Among 10 crystals of four elements, the workflow searches for one with a longitudinal speed of sound of 4.346 km/s within 0.100 km/s. The longitudinal speed of sound is obtained from PET-OMat-S calculations in UPET, one candidate at a time.

The mean atomic mass of each candidate is already known and is listed below.

| candidate | mean atomic mass (u) |
|---|---|
| LiNbMoO6 (R3) | 32 |
| Cd2HgTe2Se (I-4m2) | 127 |
| Sc4FeCo3Rh4 (P2/m) | 69 |
| MnFe3Ni2Pt2 (Pmmm) | 91 |
| Rb2KScF6 (Fm-3m) | 37 |
| Cd3HgTe2Se2 (P3m1) | 119 |
| Ta2Nb3CN4 (Amm2) | 71 |
| NiPtSiGe (Pmm2) | 89 |
| Mg2Cu2SnSb (P-4m2) | 69 |
| AlGa2P2N (I-4m2) | 40 |

Previous results for crystals of four elements point to a common trend, in which candidates with a higher mean atomic mass mostly have a lower longitudinal speed of sound. This trend is used to pick the next candidate.

The first calculation is for Cd2HgTe2Se. Its longitudinal speed of sound comes out as 3.021 km/s. The last result falls short of the target, so MnFe3Ni2Pt2 is calculated next, with a lower mean atomic mass of 91 u. It gives 4.375 km/s. The search is complete after two runs, because this crystal matches the target within the tolerance.